Calculations with LDA in VASP were run one candidate at a time to find which of 8 films with (001) faces that contain iron had a net spin moment per atom of 1.05 μB, within 0.04 μB. The crystal structures had been relaxed beforehand with PBEsol. Before the search began, we collected the density of states near the Fermi level of each candidate from earlier calculations, as shown in the table.

```
candidate,crystal structure,film,DOS within 0.2 eV of the Fermi level (states/eV per atom)
AlIn2Fe4(001),–,"10 Å, In at the surface",0.946
Fe4Co(001),I4/mmm,14.1 Å,1.192
AlFe4Si2(001),–,"10 Å, Si at the surface",0.627
FeNi3Si4(001),–,"9 Å, Fe at the surface",0.545
FeB(001),Pnma,4.0 Å,0.584
Al3Fe2(001),I4/mmm,7.1 Å,0.782
RbFeS2(001),C2/c,7.2 Å,0.683
AlGa2Fe4(001),–,"10 Å, Ga at the surface",0.788
```

For films with (001) faces that contain iron, earlier results had shown that the density of states near the Fermi level and the net spin moment per atom mostly rose together, with a higher density of states near the Fermi level giving a larger net spin moment per atom. We relied on this when choosing.

The search began with FeNi3Si4(001). Its net spin moment per atom was calculated as 0.05 μB.

With the result too low, we chose AlGa2Fe4(001), whose density of states near the Fermi level of 0.788 states/eV per atom was higher. Its calculation gave 1.08 μB.

This was the crystal in question, found after two runs.